We calculate the bulk modulus of 12 crystals that contain aluminium one by one with PBEsol in the unnamed plane-wave code until one lands within 6.0 GPa of 209.8 GPa. The following table gives the formation energy of the candidates, taken from earlier calculations.

| candidate | formation energy (eV/atom) |
|---|---|
| HfAlCoRh (P4mm) | -0.715 |
| Sr2Al3Ge3PbH3 (R3) | -0.314 |
| AlInBAs3 (Cm) | -0.073 |
| AlGa4P2N3 (R3m) | -0.419 |
| Ta2Al5Ag (P4/mmm) | -0.103 |
| ScAlIn2O6 (P-6m2) | -2.432 |
| AlIn3Sb3As (Amm2) | -0.086 |
| AlIr (CsCl type) | -0.926 |
| AlInO3 (R3) | -2.234 |
| Ti2AlCuO6 (R3) | -2.635 |
| AlCuIr (P3m1) | -0.202 |
| NbAlMoC (P-6m2) | -0.406 |

Among crystals that contain aluminium, those with a higher formation energy mostly have a lower bulk modulus, according to earlier results. We use this to choose the next candidate. The first candidate is AlInO3, with a bulk modulus of 163.1 GPa. That is too low, so the next candidate has a lower formation energy: Ti2AlCuO6, at -2.635 eV/atom. It gives 208.6 GPa. This crystal meets the target of 209.8 GPa, so the search ends after two runs.